Here we search for the biaxial strain in the (100) plane that brings the volume per atom of Sr2ZrNbO6 (I4/m) to 12.73 Å³, to within 0.04 Å³. Each trial is a calculation with LDA in SIESTA. Only -2.4, -1.2, 0, +1.2 and +2.4 % are available as settings for the runs, and any answer must be chosen from among them.

We begin with a first run at 0 %, which gives 13.05 Å³. Since the result so far is too high and since stretching a crystal usually gives it more volume, the sensible next step is -2.4 %. Running it gives 12.70 Å³. With 12.70 Å³ at -2.4 %, we have reached the target of 12.73 Å³. The search took two runs. For a more precise answer, interpolation between the runs puts exactly 12.73 Å³ at about -2.19 %.